Target: a mean nearest-neighbour distance of 2.65 Å (within 0.01 Å) for Mn2Sb (P4/nmm). The biaxial strain in the (001) plane is varied and each setting is calculated with PBE in VASP. The answer is limited to the computed settings, which are -2.4, -1.6, -0.8 and 0 %.

At 0 %, the starting point, the result is 2.69 Å.

The current result is too high, and stretching a crystal usually moves its atoms apart. The search therefore moves to -0.8 %. This gives 2.68 Å.

Continuing in the same direction, the run at -1.6 % gives 2.67 Å.

The last step went the right way but not far enough, so -2.4 % is next. It gives 2.65 Å.

This value is close enough to 2.65 Å, so no further runs are needed. Total: four runs.

Below is a list of all runs, in the order in which they were made.

```
strain (%)  mean nearest-neighbour distance (Å)
0                                          2.69
-0.8                                       2.68
-1.6                                       2.67
-2.4                                       2.65
```